### Search over pressure for a target lattice parameter c in TiSi2 (Fddd)

We search for the pressure at which the lattice parameter c of TiSi2 (Fddd) reaches 8.4623 Å within 0.0040 Å, using PET-MAD-S 1.6 calculations in UPET 0.3.1. The available settings are limited to 0, 1.5, 3 and 6 GPa.

A first run at 6 GPa gives a value of 8.4114 Å. So far the result is too low. From physics, pressure usually shortens the lattice parameters. This points to 3 GPa, and the run gives 8.4519 Å. A further step in the same direction, to 0 GPa, gives 8.4965 Å. Since the results at 0 GPa and 3 GPa bracket the target, we calculate at 1.5 GPa in between and obtain 8.4739 Å. The search ends without a match. The neighbouring settings 1.5 GPa and 3 GPa bracket the target of 8.4623 Å, yet both results lie outside the tolerance. 3 GPa comes closest, at 8.4519 Å, and a straight line between the two results crosses the target near 2.3 GPa.